# Screening changes in volume per atom of lutetium-doped crystals

Which of 12 lutetium-doped crystals has a change in volume per atom of -1.2 %, within 0.2 %? Candidates are calculated one at a time with PET-OMat-S in UPET 0.3.1.

Earlier calculations already give the distance to the site's neighbours of every candidate, listed below.

```
candidate   crystal structure                      defect  mean distance to neighbours (Å)
LiNbO3                    R3c  Lu-doped, cell of 40 atoms                           2.1911
LaSi2                I4_1/amd  Lu-doped, cell of 30 atoms                           3.1728
LaYAl2O6                  R32  Lu-doped, cell of 40 atoms                           2.2363
ZrTiPb2O6                P4mm  Lu-doped, cell of 40 atoms                           2.1561
Ba2ZrSnO6              P4/mmm  Lu-doped, cell of 30 atoms                           2.8428
IrO2                 P4_2/mnm  Lu-doped, cell of 24 atoms                           2.1305
LaInPd2              P6_3/mmc  Lu-doped, cell of 32 atoms                           3.0284
YC2                    I4/mmm  Lu-doped, cell of 24 atoms                           2.5946
BaSrPt2As2              P-3m1  Lu-doped, cell of 24 atoms                           3.3258
YAuGe                  P6_3mc  Lu-doped, cell of 24 atoms                           3.2274
ScAl3O6                    R3  Lu-doped, cell of 40 atoms                           2.1957
Sr3V2O8                  R-3m  Lu-doped, cell of 26 atoms                           2.6732
```

Earlier results for lutetium-doped crystals show that those with a larger distance to the site's neighbours mostly have a smaller change in volume per atom. This guides the choice among the candidates.

Lu-doped IrO2 is calculated first and gives 3.2 %.

Too high. Next is Lu-doped LaInPd2, which has a larger distance to the site's neighbours (3.0284 Å), giving -1.3 %.

Close enough to -1.2 %. This crystal is the one, found after two runs.